### Search among films with (11-20) faces for a target surface energy

This search looks among 10 films with (11-20) faces for a surface energy of 1.894 J/m², within 0.060 J/m², calculating one candidate at a time with PET-OMAD-S in UPET 0.3.1. Earlier calculations give the mean nearest-neighbour distance for each candidate, as listed below.

| candidate | crystal structure | film | mean nearest-neighbour distance (Å) |
|---|---|---|---|
| SiSnC2(11-20) | P3m1 | 6.7 Å | 1.9205 |
| Ag2PdSn(11-20) | P3m1 | 9.2 Å | 2.6786 |
| ZnAlSbTe(11-20) | R3m | 4.3 Å | 2.5924 |
| ZnGeO3(11-20) | R3c | 5.0 Å | 1.8670 |
| AlBN2(11-20) | P3m1 | 7.1 Å | 1.5920 |
| Ti2PN(11-20) | R-3m | 6.4 Å | 2.1407 |
| Ti4Al2CN(11-20) | P-3m1 | 6.1 Å | 2.1630 |
| Al4Sb3As(11-20) | R3m | 8.5 Å | 2.5752 |
| Pb3TeSeS(11-20) | P3m1 | 10.9 Å | 2.8279 |
| ZnAl3C3(11-20) | R3m | 6.8 Å | 1.9558 |

Among films with (11-20) faces, a larger mean nearest-neighbour distance has mostly gone with a lower surface energy in earlier results. The search uses this as a guide.

1. For the first candidate, Ag2PdSn(11-20), the result is 0.712 J/m².
2. Since the result is too low, ZnAl3C3(11-20) is chosen for its smaller mean nearest-neighbour distance (1.9558 Å). It gives 1.880 J/m².

Here the result falls within the tolerance, identifying this crystal as the one looked for.